At which pressure does the lattice parameter c of GeSnPb2 (P3m1) reach 15.525 Å, within 0.010 Å? Calculations with r2SCAN in VASP answer this. Only the settings 0, 1, 2 and 3 GPa are available for a run, and the search stays within them.

At 1 GPa, the first calculation yields 15.425 Å.

So far the value is too low. We know that pressure usually shortens the lattice parameters. This points to 0 GPa as the next setting, and it yields 15.523 Å.

This lies within the tolerance, so the search stops after two runs.